The aim was to find the share of Zn replaced by Mg at which the density of Zn2CdO3 (R3) reached 5.68 g/cm³, within 0.09 g/cm³. This was done with r2SCAN calculations in VASP. The calculations were restricted to the settings 0, 25, 50, 75 and 100 %, and no other values were accessible.

At 75 %, the first run gave 4.80 g/cm³.

The value lay below the target, but one run did not indicate the direction of change. A second run at 25 % gave 5.65 g/cm³.

The result lay within the tolerance of the target, so the search for 5.68 g/cm³ was complete after two runs.